# Share of Pb replaced by Ge and the longitudinal speed of sound of Mg2Pb (antifluorite)

Calculations with PBEsol in VASP 6.6.1 show at which share of Pb replaced by Ge the longitudinal speed of sound of Mg2Pb (antifluorite) comes to 4.01 km/s, within 0.10 km/s. We can compute results at 0, 25, 50, 75 and 100 %, and at no other setting.

At 0 %, the first run yields 3.65 km/s. The search started from an extreme setting. That run gave a value that was too low. All remaining settings therefore lie on one side. The next choice was 25 %, which gave 3.98 km/s. This is within the tolerance, and the search ends.